Which of 12 crystals that contain cobalt has a volume per atom of 16.25 Å³, within 0.20 Å³? Volume per atom is calculated one candidate at a time with r2SCAN in the unnamed code. Known mean atomic mass of the candidates:

```
candidate         mean atomic mass (u)
Nb2CoCu (P4/mmm)                    77
AlCo2W (P4/mmm)                     82
Co2Ni2SiGe3 (P1)                    60
HfCo4Ge6 (I-42m)                    77
TiAlCoRu (F-43m)                    59
CoNiIrSi6 (Imm2)                    53
CoTe (NiAs type)                    93
LuGa5Co (P4/mmm)                    83
Co8B3C (C2/m)                       43
NbGaCo2 (P4/mmm)                    70
NbCo6Mo (P4/mmm)                    68
CoNiSn2 (Pmma)                      89
```

For crystals that contain cobalt, earlier results link a higher mean atomic mass mostly to a larger volume per atom, which guides the next choice. Run 1 is NbGaCo2, with volume per atom at 12.67 Å³. The result is too low, so CoTe follows, its mean atomic mass higher at 93 u. Result 17.24 Å³. Linear estimate from the last two results: mean atomic mass about 88 u. Closest remaining is CoNiSn2, at 89 u, giving 17.12 Å³. The result is too high, so LuGa5Co follows, its mean atomic mass lower at 83 u. Result 16.33 Å³. It is within tolerance, so this is the crystal sought.